**Target longitudinal speed of sound search in crystals that contain tantalum**

Using VASP with r2SCAN+rVV10, candidates from 8 crystals that contain tantalum are calculated one by one until one has a longitudinal speed of sound of 7.5 km/s within 0.1 km/s. Listed below: the known mean atomic mass of all candidates.

```
candidate         structure  mean atomic mass (u)
KTaS3      cubic perovskite                 63.25
TaB2                 P6/mmm                 67.52
KTaO3      cubic perovskite                 53.61
TaAlRu2             Heusler                102.52
KTaSe3     cubic perovskite                 91.39
TaFeSb         half-Heusler                119.52
TaSi2                P6_222                 79.04
TaSi2                I4/mmm                 79.04
```

The choice is guided by earlier results for crystals that contain tantalum: where the mean atomic mass is higher, the longitudinal speed of sound is mostly lower.

For TaSi2 (I4/mmm), the first candidate, the longitudinal speed of sound is 6.7 km/s. With the value too low, KTaS3 is tried next for its lower mean atomic mass of 63.25 u. Result: 5.8 km/s. This time the rule fails: KTaS3 moves away from the target, so more than mean atomic mass is at play. The search proceeds. Since the result falls short of the target, KTaO3 follows, with a lower mean atomic mass of 53.61 u, and yields 7.5 km/s. That matches the target of 7.5 km/s, so this is the crystal the search was looking for. Total: three runs.